## Searching crystals that contain phosphorus for a given cohesive energy

There are 12 crystals that contain phosphorus to choose from, and the goal is a cohesive energy of 2.97 eV/atom within 0.09 eV/atom. Candidates are calculated in turn with RPA@HF in VASP 6.6.1. The crystal structures were relaxed with HSE06 beforehand, and these calculations use those geometries.

Every candidate has a known mean atomic mass, shown in the following table.

```
candidate,mean atomic mass (u)
ZnInPTe (R3m),84.7
AlB2SbP2 (P3m1),38.7
Na3P (ReO3 type),25.0
PNO (I2_12_12_1),20.3
BP (wurtzite),20.9
B2AsP (Cm),31.9
ZnGeP2 (P-4m2),50.0
B4AsP3 (Cm),26.4
Ga2SbP (P-4m2),73.0
Cu3P (ReO3 type),55.4
ZnSiP2 (P-4m2),38.9
GaP (zinc blende),50.3
```

For crystals that contain phosphorus, earlier results link a higher mean atomic mass to a lower cohesive energy in most cases. This is used to pick the next candidate.

First up is GaP. Its cohesive energy comes out at 3.37 eV/atom.

That is too high, so the next pick has a higher mean atomic mass: Ga2SbP, with 73.0 u. It gives 2.96 eV/atom.

With this result inside the tolerance, the search is complete after two runs.